## Locating a crystal of required minimum direct gap among crystals that contain aluminium

Which of 11 crystals that contain aluminium has a minimum direct gap of 2.77 eV, within 0.10 eV? The minimum direct gap is calculated with TPSS in VASP, one candidate at a time. Earlier calculations give the following values of mean nearest-neighbour distance for the candidates.

<table>
<tr><th>candidate</th><th>mean nearest-neighbour distance (Å)</th></tr>
<tr><td>Al5InN6 (P3m1)</td><td>1.911</td></tr>
<tr><td>AlBiO3 (R3m)</td><td>1.957</td></tr>
<tr><td>AlInSbAs (Pmm2)</td><td>2.604</td></tr>
<tr><td>MgAlSe2I (P2/m)</td><td>2.612</td></tr>
<tr><td>InAlN2 (R-3m)</td><td>2.150</td></tr>
<tr><td>Al3SbP2 (Imm2)</td><td>2.423</td></tr>
<tr><td>AlN (wurtzite)</td><td>1.896</td></tr>
<tr><td>AlSb (zinc blende)</td><td>2.688</td></tr>
<tr><td>GaAlP2 (P-4m2)</td><td>2.374</td></tr>
<tr><td>AlBN2 (P-4m2)</td><td>1.701</td></tr>
<tr><td>Al3As2P (P3m1)</td><td>2.422</td></tr>
</table>

For crystals that contain aluminium, earlier results suggest that a larger mean nearest-neighbour distance usually comes with a smaller minimum direct gap, so the choice follows that trend.

1. First, GaAlP2 is calculated, with a minimum direct gap of 1.77 eV.
2. A candidate with a smaller mean nearest-neighbour distance should bring the value up. The next one is InAlN2, whose mean nearest-neighbour distance is 2.150 Å, and it gives 2.14 eV.
3. Linear estimate from the last two results: the target should lie at a mean nearest-neighbour distance near 1.769 Å. The closest remaining candidate is AlBN2, with 1.701 Å. Its result is 3.14 eV.
4. A straight line through the last two results puts the target at a mean nearest-neighbour distance of about 1.867 Å. Of the remaining candidates, AlN comes nearest (1.896 Å) and gives 4.15 eV.
5. Against the rule of thumb, AlN lies further from the target than the previous candidate. Factors other than the mean nearest-neighbour distance also play a part. The search continues. A candidate with a larger mean nearest-neighbour distance should bring the value down. The next one is AlBiO3, whose mean nearest-neighbour distance is 1.957 Å, and it gives 2.82 eV.

AlBiO3 meets the target with 2.82 eV, after five runs.